This search looks for the biaxial strain in the (11-20) plane that brings the volume per atom of TiSi4C5 (R3m) to 10.820 Å³. A deviation of up to 0.040 Å³ is accepted. All runs use PBE in VASP 6.6.1. Calculations could be carried out at -2.4, -1.2, 0, +1.2 and +2.4 % and at no other settings.

At 0 %, the calculation yields 11.018 Å³.

The value obtained so far is too high. Since stretching a crystal usually gives it more volume, the search moves to −1.2 %. This run gives 10.814 Å³.

This value meets the target of 10.820 Å³ within the tolerance. The search is complete.

By interpolation, the setting for exactly 10.820 Å³ is about −1.16 %.